The task is to find, among 8 films with (100) faces that contain oxygen, one with a band gap of 0.99 eV within 0.10 eV. The band gap is calculated with PBE+D3 in CP2K 2026.2, candidate by candidate. Earlier calculations have already provided the mean nearest-neighbour distance of every candidate:

```
candidate,crystal structure,film,mean nearest-neighbour distance (Å)
AlNO4(100),I-4,4.6 Å,1.412
Al2O3(100),C2/m,17.4 Å,1.794
BAsO4(100),I-4,9.0 Å,1.522
LaCuSeO(100),P4/nmm,4.1 Å,2.361
CsO2(100),I4/mmm,4.5 Å,1.917
SnO2(100),rutile,11.9 Å,2.075
Bi2SO2(100),I4/mmm,7.6 Å,2.331
CuBiTeO(100),P4/nmm,6.0 Å,2.395
```

For films with (100) faces that contain oxygen, earlier results link a larger mean nearest-neighbour distance mostly to a smaller band gap. The next candidate is chosen accordingly. We start with BAsO4(100). Its band gap comes out as 2.94 eV. Too high. We move to a larger mean nearest-neighbour distance and take SnO2(100) (2.075 Å), which gives 1.01 eV. This crystal fits the target within tolerance, so the search stops here.